### Picking out one of the crystals of space group Pa-3 with a given density

Here there are 13 crystals of space group Pa-3, and the goal is the one whose density comes to 4.6 g/cm³, within 0.2 g/cm³. Each candidate is calculated separately with PBE, using Quantum ESPRESSO.

For every candidate the mean atomic mass is already known, and here it is:

```
candidate,mean atomic mass (u)
PdS2,57
HfO2,70
GeO2,35
HfS2,81
PdTe2,121
CoAs2,70
PtSb2,146
AuSb2,147
ZrS2O6,28
PdSb2,117
HgSe2,120
PdSe2,88
RhSe2,87
```

Among earlier results for crystals of space group Pa-3, those with a higher mean atomic mass mostly have a higher density, so that is what guides the choice here. The first calculation is for PdSe2, and the result is 7.1 g/cm³. We're above the target, so we pick GeO2, whose mean atomic mass of 35 u is lower. That gives 6.4 g/cm³. The result is too high, so a crystal with a lower mean atomic mass comes next: ZrS2O6, with a mean atomic mass of 28 u. It gives 2.7 g/cm³. If you put the results up on the board next to the rule that guided the search, they say the mean atomic mass of the crystal we are looking for ought to lie between 28 u and 35 u. When we check the candidates we have not tried yet, though, none of them lands in that range. The nearest result was 6.4 g/cm³, which came from GeO2.